**Identifying which of the films that contain aluminium meets a set work function**

Calculations with PBE in VASP 6.6.1 were run on one candidate at a time to find which of 9 films that contain aluminium had a work function of 4.24 eV, within 0.03 eV. The following values of mean nearest-neighbour distance, one per candidate, came from earlier calculations.

<table>
<tr><th>candidate</th><th>crystal structure</th><th>film</th><th>mean nearest-neighbour distance (Å)</th></tr>
<tr><td>MgAl2(0001)</td><td>CdI2 type</td><td>14.3 Å</td><td>2.94</td></tr>
<tr><td>Al2CoRu(110)</td><td>Heusler</td><td>4.2 Å</td><td>2.52</td></tr>
<tr><td>AlCoCu(100)</td><td>I4mm</td><td>5.7 Å</td><td>2.44</td></tr>
<tr><td>AlAs(001)</td><td>–</td><td>8 Å, Al at the surface</td><td>2.60</td></tr>
<tr><td>AlCuPt(010)</td><td>Ima2</td><td>6.5 Å</td><td>2.41</td></tr>
<tr><td>Al4Cu(001)</td><td>C2/m</td><td>17.8 Å</td><td>2.65</td></tr>
<tr><td>Al3In(110)</td><td>Pmmm</td><td>4.8 Å</td><td>2.91</td></tr>
<tr><td>Al3Cu2(0001)</td><td>P-3m1</td><td>20.2 Å</td><td>2.50</td></tr>
<tr><td>LiYAlSi2(100)</td><td>Imm2</td><td>4.0 Å</td><td>2.56</td></tr>
</table>

The choice was guided by earlier results for films that contain aluminium: in most of them, a larger mean nearest-neighbour distance came with a smaller work function.

1. The first candidate was AlAs(001), with a work function of 4.83 eV.
2. Since the last result exceeded the target, Al3In(110) was tried next, as its mean nearest-neighbour distance of 2.91 Å was larger. It gave 4.13 eV.
3. Being too low, the value called for a crystal with a smaller mean nearest-neighbour distance. Al4Cu(001), at 2.65 Å, was chosen and gave 4.22 eV.

The tolerance was met with this crystal, and the search ended.